Here we have 11 crystals of space group Imm2 that contain germanium, and we look for one with a band gap of 0.59 eV, within 0.08 eV. The band gap is calculated for one candidate at a time with PBE in the unnamed code. Before we start, the table shows the known mean atomic mass of every candidate.

| candidate | mean atomic mass (u) |
|---|---|
| W2MoSi4Ge2 | 80.1 |
| W4SiGe5 | 112.7 |
| Si3Ge10Sn3 | 72.9 |
| Ge2N2O | 37.9 |
| SiGe | 50.4 |
| GeSb2Te3Se | 111.1 |
| Sc2GeTe2S2 | 68.8 |
| Sc2GeTe3Se | 89.2 |
| Si3Ge4Sn2C | 62.4 |
| Si3Ge3N8 | 29.6 |
| SiGe5 | 65.2 |

Earlier results tell us something useful about crystals of space group Imm2 that contain germanium: when the mean atomic mass is higher, the band gap is mostly smaller. This guides which candidate we pick.

We begin with Sc2GeTe2S2, and the result is 0.29 eV. We are below the target, which points to a lower mean atomic mass. The next candidate is Si3Ge4Sn2C, with a mean atomic mass of 62.4 u, and it gives 0.00 eV. Si3Ge4Sn2C moved us away from the target, which the rule of thumb did not predict. This shows that the mean atomic mass is only part of the story. We continue the search. To bring the value up, we go to a crystal with a lower mean atomic mass: SiGe, at 50.4 u. This gives 0.56 eV. That is the crystal we wanted. The search ends here.